## An electron affinity target and a screen of films that contain phosphorus

Which of these 11 films that contain phosphorus has an electron affinity of 4.7 eV, give or take 0.1 eV? One candidate at a time, PBE calculations in the unnamed plane-wave code answer that.

The table below lists the band gap of each candidate, as known from earlier calculations.

```json
[
  {"candidate": "AlGaIn2P4(010)", "crystal structure": "Cm", "film": "4.0 Å", "band gap (eV)": 1.97},
  {"candidate": "Ga4SbAs2P(010)", "crystal structure": "Cm", "film": "4.1 Å", "band gap (eV)": 1.45},
  {"candidate": "Li3PSe2S2(100)", "crystal structure": "P-42_1m", "film": "15.4 Å", "band gap (eV)": 1.86},
  {"candidate": "ZnGeP2(110)", "crystal structure": "I-42d", "film": "7.8 Å", "band gap (eV)": 0.72},
  {"candidate": "In4P3N(11-20)", "crystal structure": "R3m", "film": "10.2 Å", "band gap (eV)": 0.53},
  {"candidate": "BP(110)", "crystal structure": "zinc blende", "film": "6.4 Å", "band gap (eV)": 0.63},
  {"candidate": "Al5As2P3(11-20)", "crystal structure": "R3m", "film": "4.0 Å", "band gap (eV)": 2.13},
  {"candidate": "Al6SbAs3P2(010)", "crystal structure": "Cm", "film": "6.1 Å", "band gap (eV)": 0.85},
  {"candidate": "MgGeP2(010)", "crystal structure": "Pna2_1", "film": "4.1 Å", "band gap (eV)": 1.59},
  {"candidate": "AlGa4P5(100)", "crystal structure": "Imm2", "film": "7.8 Å", "band gap (eV)": 1.36},
  {"candidate": "ScPO4(100)", "crystal structure": "I-4", "film": "11.4 Å", "band gap (eV)": 2.76}
]
```

To pick the next candidate, it helps that earlier results for films that contain phosphorus show the electron affinity mostly falling as the band gap rises: a larger band gap tends to mean a smaller electron affinity.

The first candidate is ScPO4(100), and its electron affinity comes out as 3.8 eV.

Too low. Moving to a smaller band gap, the next candidate is AlGa4P5(100) at 1.36 eV, giving 4.1 eV.

To bring the value up, BP(110) is next, as its band gap is smaller (0.63 eV). The result is 5.1 eV.

From a linear estimate, the target should be near a band gap of 0.92 eV. Among the remaining crystals, Al6SbAs3P2(010) (0.85 eV) is closest and gives 4.4 eV.

A straight line through the last two results puts the target at a band gap of about 0.76 eV. Of those left, ZnGeP2(110) comes nearest (0.72 eV), and it gives 4.6 eV.

With that, the search is over, since this crystal meets the target within tolerance.